Adjusting the pressure to set the lattice parameter a of Rb2S (antifluorite)

Calculations with PBEsol in VASP were made to find at which pressure the lattice parameter a of Rb2S (antifluorite) would come to 7.56 Å, with a tolerance of 0.02 Å. Only the settings 0, 1, 2 and 3 GPa were open to calculation.

Starting at 2 GPa, the calculation gave 7.45 Å.

The current result was too low. As pressure usually shortens the lattice parameters, the setting was moved to 1 GPa, where the value came out at 7.55 Å. With this value inside the tolerance, the search was complete after two runs.